The aim is to find the biaxial strain in its plane at which TiTe2 (single layer) has a film height of 3.347 Å within 0.009 Å, using CHGNet 0.3.0 calculations in the chgnet package. Runs are available only at 0, +1.2, +2.4 and +3.6 %.

The first run, at 0 %, gives 3.521 Å.

With the first run at an end of the range and its result too high, the remaining candidates lie on one side. +2.4 % is run next and gives 3.410 Å.

A linear estimate from the last two runs puts the target near +3.8 %. The closest setting available is +3.6 %, and it yields 3.342 Å.

The result matches the target of 3.347 Å within the tolerance, so the search stops after three runs.